Finding the thickness of a film with (100) faces that gives HfMoO5 (Pmn2_1) a set electron affinity

Search over thickness of a film with (100) faces for HfMoO5 (Pmn2_1): the electron affinity should come to 5.495 eV within 0.060 eV. Calculations: PBEsol, Quantum ESPRESSO. Only the settings 3.8, 5.7, 7.7 and 9.6 Å are open for runs.

Initial setting 3.8 Å gives 4.318 eV. With the first run at one end of the range and its value too low, there is only one direction left to search. 5.7 Å comes next and yields 4.543 eV. The last step moved toward the target but fell short, so 7.7 Å is next. It gives 4.962 eV. Still short of the target. Going further, to 9.6 Å, gives 5.471 eV. That is near enough to 5.495 eV, so the search ends after four runs.